Here the goal is a density of 7.327 g/cm³ for ScRu (CsCl type), to within 0.005 g/cm³, by adjusting the strain along [110] under uniaxial stress. I did the calculations with SevenNet-l3i5 in SevenNet. The only settings I can do runs at are -3, -1.5, 0, +1.5 and +3 %.

First I tried +1.5 %. That gives 7.274 g/cm³. The current value is too low. I went to 0 % because stretching a crystal usually lowers its density, and that run returned 7.301 g/cm³. A linear estimate from the last two runs gives roughly −1.4 %, so the next run was at −1.5 %, the closest I can do, with 7.325 g/cm³. With 7.325 g/cm³ at −1.5 %, the target of 7.327 g/cm³ is met after three runs.